This part searches for a value of the biaxial strain in the (0001) plane that brings the in-plane stress of Co7Rh3 (P3m1) to -12.791 GPa. Results within 1.000 GPa count as a match. The method is PBEsol, and the program is VASP 6.6.1. Results can be computed for -2, -1, +1 and +2 %, but not for any other setting.

The first calculation is at +2 %. The result is 9.395 GPa. So far the result is too high. Since more stretching needs more tensile stress, the next setting should be -1 %. The run with -1 % gives -5.711 GPa. Following a straight line through the last two points, the target lies near -2.4 %. The next run is therefore at -2 %. It gives -12.126 GPa. The target of -12.791 GPa is met within the tolerance. The search took three runs.